# Crystals of space group P3m1: search by density

The goal is to find, among 8 crystals of space group P3m1, one with a density of 5.2 g/cm³ ± 0.1 g/cm³. Each candidate is calculated with vdW-DF-cx in SIESTA. The candidates and their known mean atomic masses are listed here.

| candidate | mean atomic mass (u) |
|---|---|
| Ga6In2Te3Se5 | 89 |
| AlGaSbN | 58 |
| Si4GeC | 33 |
| ScInGe2Te5 | 105 |
| Si3Ge2PbC2 | 58 |
| TaPtSnS6 | 76 |
| SiGe | 50 |
| BaAlSiH | 48 |

Earlier results for crystals of space group P3m1 show that those with a higher mean atomic mass mostly have a higher density. This guides the choice of the next candidate.

1. First, TaPtSnS6 is calculated, giving a density of 6.3 g/cm³.
2. That is too high, so a crystal with a lower mean atomic mass comes next: SiGe, with a mean atomic mass of 50 u. It gives 3.8 g/cm³.
3. Too low. The next candidate, AlGaSbN, has a higher mean atomic mass of 58 u and gives 5.2 g/cm³.

The search therefore ends here, with this crystal as the one sought.